**Ge3N4 (P6_3/m): adjusting biaxial strain in the (0001) plane to reach a wanted strain normal to the plane**

For Ge3N4 (P6_3/m), we look for the biaxial strain in the (0001) plane that brings the strain normal to the plane to 0.31 %, allowing a tolerance of 0.07 %. Each run is a calculation with PBEsol in the unnamed code. The calculations are limited to a fixed set of settings, namely -1.5, -0.75, +0.75 and +1.5 %, and no values in between are available.

The first calculation is done at +1.5 %. It gives −0.64 %. The value so far is too low. Since a crystal that is stretched in a plane usually gets thinner across it, the next setting should lie on the side this indicates, and so we take +0.75 %, which gives −0.33 %. From a linear estimate based on the last two runs, the target should lie near −0.80 %. The run at −0.75 %, as close as the settings allow, gives 0.36 %. This result is within the tolerance, so the search is finished.